**The biaxial strain in the (001) plane needed for a set in-plane stress of CrNi2Mo (P4/mmm)**

For CrNi2Mo (P4/mmm), find the biaxial strain in the (001) plane that gives an in-plane stress of -4.866 GPa, within 0.900 GPa. Method PET-MAD-S 1.6, program UPET 0.3.1. Runs are possible only at -2.4, -1.2, +1.2 and +2.4 %.

First run at +1.2 %: 4.397 GPa. So far the value is too high. It is known that more stretching needs more tensile stress, so the next run uses -1.2 % and gives -5.441 GPa. The target of -4.866 GPa is met within tolerance, so the search stops here. An interpolation between runs puts exactly -4.866 GPa at about -1.06 %.